At which biaxial strain in its plane does the effective electron mass of Mo2SeS3 (single layer) reach 0.451 mₑ, within 0.005 mₑ? Calculations with PBEsol in FLEUR MaX-R8.1 answer this. Values are available at 0, +0.5, +1 and +2 %. Other settings have no entries.

First run: at 0 %, 0.524 mₑ. The first result, from an end setting, was too high. Settings on one side are all that is left. We try +0.5 % next. The result is 0.482 mₑ. The last two runs give a linear estimate of about +0.87 %. The next run is at +1 %, the nearest available setting. It gives 0.453 mₑ. This is close enough to 0.451 mₑ. The search is complete.

The following table gives every run in order.

\begin{tabular}{lr}
\hline
strain (\%) & electron mass (mₑ) \\
\hline
0 & 0.524 \\
0.5 & 0.482 \\
1 & 0.453 \\
\hline
\end{tabular}